Calculations with PBEsol, run in SIESTA, are used here to find the biaxial strain in the (0001) plane that brings the effective hole mass of Si3N4 (P31c) to 1.41 mₑ within 0.01 mₑ. Runs are possible at -1, -0.5, 0, +0.5 and +1 %, and at no other settings.

To begin with, a calculation at 0 % yields 1.34 mₑ. That is too low, and one run does not show which way to go, so a second run is made at -1 %. It gives 1.41 mₑ. With that, the target of 1.41 mₑ is met within the tolerance after two runs.